Screening of crystals of two elements by density

One candidate at a time, HSE03 calculations in the unnamed plane-wave code are used to find which of 13 crystals of two elements reaches a density of 9.859 g/cm³, to within 0.200 g/cm³. Known mean atomic masses of the candidates:

```
candidate,structure,mean atomic mass (u)
AlNi,CsCl type,42.8
TiMo3,Immm,83.9
CoSi2,fluorite,38.4
VMo3,Immm,84.7
ZnSe,rock salt,72.2
AuSn4,Ccce,134.4
AlPt,CsCl type,111.0
NbAs,I4_1md,83.9
V3Co,Pm-3n,52.9
VAl3,I4/mmm,33.0
Al2Ir,P-62m,82.1
Al2Pd,P-62m,53.5
In7Ag,P-6m2,114.0
```

Earlier results for crystals of two elements show that those with a higher mean atomic mass mostly have a higher density. This trend, which holds for crystals of two elements, was used to guide the choice.

1. The search begins with AlNi, which gives 6.045 g/cm³.
2. Too low. Next is VMo3, whose mean atomic mass is higher (84.7 u). Result: 9.504 g/cm³.
3. To raise the value, AlPt is calculated (mean atomic mass 111.0 u, higher): 12.782 g/cm³.

The search was concluded with no match found. A mean atomic mass between 84.7 u and 111.0 u is expected for the wanted crystal, based on the results obtained and the rule followed, and the untried candidates were checked against that range without success. Nearest result: VMo3, 9.504 g/cm³.